# The density of crystals of space group R-3c that contain oxygen and the choice of a crystal

Calculations with PBEsol in VASP, one candidate at a time, are to find which of 16 crystals of space group R-3c that contain oxygen has a density of 6.181 g/cm³ within 0.100 g/cm³.

The candidates and their known mean atomic mass are these:

\begin{tabular}{lr}
\hline
candidate & mean atomic mass (u) \\
\hline
ZnGeO3 & 37.2 \\
LaCoO3 & 49.2 \\
CaGeO3 & 32.1 \\
GaBO3 & 25.7 \\
YFeO3 & 38.5 \\
LiZn3SbO6 & 38.3 \\
ScCoO3 & 30.4 \\
AlInO3 & 38.0 \\
AgAsO3 & 46.2 \\
Ca3LiRuO6 & 29.5 \\
Al2O3 & 20.4 \\
Sc2O3 & 27.6 \\
LaVO3 & 47.6 \\
Ba3LiRuO6 & 56.0 \\
TaCuO3 & 58.5 \\
YCoO3 & 39.2 \\
\hline
\end{tabular}

In crystals of space group R-3c that contain oxygen, as earlier results show, the density mostly rises with the mean atomic mass, being higher where the mean atomic mass is higher, and the choice follows this.

The first candidate is LaVO3, with a density of 6.756 g/cm³. Since the result lies above the target, the next candidate should have a lower mean atomic mass. The choice is YCoO3 (39.2 u), giving 6.535 g/cm³. The last two results, joined by a straight line, point to a mean atomic mass of about 25.7 u. Of the remaining crystals, GaBO3, with 25.7 u, is closest and gives 4.952 g/cm³. Drawn through the last two results, a straight line meets the target at a mean atomic mass of about 36.2 u. Nearest among those left is ZnGeO3, at 37.2 u. It yields 5.613 g/cm³. This result is too low, so a crystal with a higher mean atomic mass is taken next: YFeO3, with a mean atomic mass of 38.5 u. It gives 6.149 g/cm³. The target of 6.181 g/cm³ is met by YFeO3, with 6.149 g/cm³.